The question addressed is which strain along [0001] under uniaxial stress gives Mg2Ti3O8 (P6_3mc) a minimum direct gap of 2.82 eV to within 0.01 eV. The answer comes from a series of PBEsol calculations in VASP. No runs can be made between the listed settings, which are -1.5, -0.75, 0, +0.75 and +1.5 %.

The search begins at 0 %, where the calculation gives 2.84 eV. The value lies above the target. Since one run alone does not reveal the direction, a second run is made at -1.5 %, which gives 2.88 eV.

A straight line through the last two runs reaches the target at about +0.75 %. The nearest available setting is +0.75 %, which gives 2.82 eV. With this, the target of 2.82 eV is met within the tolerance, and no further runs are needed.